Calculations with PET-OMAD-S+D3(BJ) in UPET locate the share of Cl replaced by Br that brings the volume per atom of Mg2PCl (P-6m2) to 22.729 Å³, within 0.090 Å³. Values exist only at 0, 33.3, 66.7 and 100 %, with no intermediate settings.

The search starts at 0 %, with 21.587 Å³. Since the result at the extreme setting was already too low, the search continues on the one remaining side with 33.3 %, which gives 22.132 Å³.

By a straight line through the two latest runs, the target lies at about 70 %, so 66.7 % is next, giving 22.692 Å³. As this lies within the tolerance, no further runs are needed. The search took three runs.